### Search for the biaxial strain in the (110) plane that gives Si (diamond) a target mean nearest-neighbour distance

The question is at which biaxial strain in the (110) plane the mean nearest-neighbour distance of Si (diamond) reaches 2.3893 Å, within 0.0007 Å. Calculations with rVV10 in VASP 6.6.1 answer it. Calculations can be performed at 0, +0.75, +1.5 and +2.25 % and at no other setting.

At 0 %, the first run gives 2.3751 Å. The current value is too low. It is known that stretching a crystal usually moves its atoms apart. The next setting is chosen on that basis. The run uses +0.75 %. It gives 2.3798 Å.

A linear estimate from the last two runs gives about +2.27 %. The closest setting available is +2.25 %. The run there gives 2.3896 Å. This matches the target of 2.3893 Å closely enough. The search ends.